**Which pressure gives MnNi (CsCl type) the wanted Fermi velocity**

The aim was to find the pressure at which the Fermi velocity of MnNi (CsCl type) reached 3.50 ×10⁵ m/s, within 0.01 ×10⁵ m/s. Calculations with PBE in GPAW were used. Runs were possible only at 0, 5, 10 and 15 GPa.

Run 1 was made at 0 GPa and gave 3.53 ×10⁵ m/s.

Since the opening run sat at the edge of the available settings and came out too high, only one direction was left to search. 5 GPa followed and returned 3.50 ×10⁵ m/s.

This was close enough to 3.50 ×10⁵ m/s to end the search. In total it took two runs.